The aim is to find which of 8 crystals of space group P31m has a Debye temperature of 192 K to within 10 K. Candidates are taken one at a time and calculated with PBEsol in VASP.

For each candidate, the mean nearest-neighbour distance from earlier calculations is listed here.

```
candidate     mean nearest-neighbour distance (Å)
Al6As5N                                    2.2232
In6As5N                                    2.4332
Zn3SiGe2C3S3                               2.0474
ScAl2In3N6                                 1.9839
Mg6Te5Se                                   2.6986
Cd6TeS5                                    2.5464
Ga6As5N                                    2.2387
MgZn3Cd2S6                                 2.3656
```

In crystals of space group P31m, as earlier results show, the Debye temperature mostly decreases as the mean nearest-neighbour distance becomes larger. This served as our guide in the search.

For MgZn3Cd2S6, the first candidate, the calculated Debye temperature is 287 K. Since the value is too high, the next choice is Cd6TeS5, with a larger mean nearest-neighbour distance of 2.5464 Å. Its result is 203 K. Too high, so we move to a larger mean nearest-neighbour distance. The candidate Mg6Te5Se has 2.6986 Å and gives 186 K. This crystal therefore meets the requirement, which completes the search after three runs.